Using PBE in Quantum ESPRESSO, the strain along [0001] under uniaxial stress was adjusted from run to run to bring the density of NbMoN2 (P-6m2) to 8.723 g/cm³, within 0.007 g/cm³. The available settings are limited to -1.6, -0.8, 0, +0.8 and +1.6 %.

The search begins at 0 %, which yields 8.647 g/cm³. It is known that stretching a crystal usually lowers its density. As the value at this point was too low, -0.8 % was chosen next and returned 8.684 g/cm³. Drawing a straight line through the last two results puts the target near -1.64 %. At -1.6 %, the nearest setting available, the value is 8.721 g/cm³. The value is accepted, being within the tolerance, and the search ends.